Calculations with LDA in SIESTA 5.4.2 are used to find the strain along [0001] under uniaxial stress that brings the maximum zone-centre phonon frequency without LO shift of Cu2TeSe (P-6m2) to 204 cm⁻¹, within 1 cm⁻¹. Calculations can be done at -1.6, -0.8, 0, +0.8 and +1.6 % and at no other setting.

The first run, at 0 %, gives 198 cm⁻¹.

Too low as it stands, the result leaves the direction open, so a second run is made at +0.8 %, giving 196 cm⁻¹.

By a linear estimate from the last two runs, the target lies at about -2.40 %. The next run is at -1.6 %, the nearest available setting, and gives 210 cm⁻¹.

A straight line through the two latest results crosses the target near -0.57 %. The closest available setting is -0.8 %, and it yields 204 cm⁻¹.

With this value the target of 204 cm⁻¹ is met, and no further run is needed.

The following table gives each of these runs in order of execution.

| strain (%) | max. phonon at Γ, no LO shift (cm⁻¹) |
|---|---|
| 0 | 198 |
| 0.8 | 196 |
| -1.6 | 210 |
| -0.8 | 204 |